# Matching a wanted density among crystals that contain ruthenium

The task: find among 9 crystals that contain ruthenium one whose density is 12.7 g/cm³, within 0.3 g/cm³. I worked through the candidates one at a time with PBEsol in VASP. The table gives the mean atomic mass of each candidate, which I knew beforehand:

```
candidate       structure  mean atomic mass (u)
Co2NiRhRu              Cm                 76.11
Ca2YRuO6             C2/m                 36.61
Sr2NbRuO6          P4/mmm                 46.52
RhRu3               P-6m2                101.53
CuRu2              I4/mcm                 88.56
NiRu3          Cu3Au type                 90.48
Al3GaRu2               C2                 58.80
Al8CoCuRh2Ru4        Cmmm                 59.28
Rh2Ru           CdI2 type                102.30
```

For crystals that contain ruthenium, earlier results show a clear tendency: a higher mean atomic mass mostly comes with a higher density. I let this guide the choice.

The search opens with NiRu3, whose density turns out to be 11.8 g/cm³. Since the value is too low, I chose RhRu3, with a mean atomic mass of 101.53 u, which is higher. The result is 12.6 g/cm³. This is the crystal I was looking for, and the search ends after two runs.